Which shear strain between [001] and [110] gives MoSi2 (I4/mmm) the desired mean nearest-neighbour distance

Target: a mean nearest-neighbour distance of 2.5504 Å for MoSi2 (I4/mmm), within 0.0020 Å. Setting: shear strain between [001] and [110]. Method: r2SCAN in the unnamed code. Calculations are available only at 0, +1.8, +3.6 and +5.4 %.

Run one uses 0 % and gives 2.5846 Å.

The search began at an end of the available settings. That result exceeds the target. The next candidate is +1.8 %, on the only side left. It yields 2.5787 Å.

This moves toward the target but falls short. At +3.6 %, further on, the result is 2.5691 Å.

The last step went the right way but not far enough. The next run, at +5.4 %, gives 2.5515 Å.

The target is reached at +5.4 %, with 2.5515 Å. In total, we made four runs.

All runs described above are listed below in order.

```
strain (%)  mean nearest-neighbour distance (Å)
0                                        2.5846
1.8                                      2.5787
3.6                                      2.5691
5.4                                      2.5515
```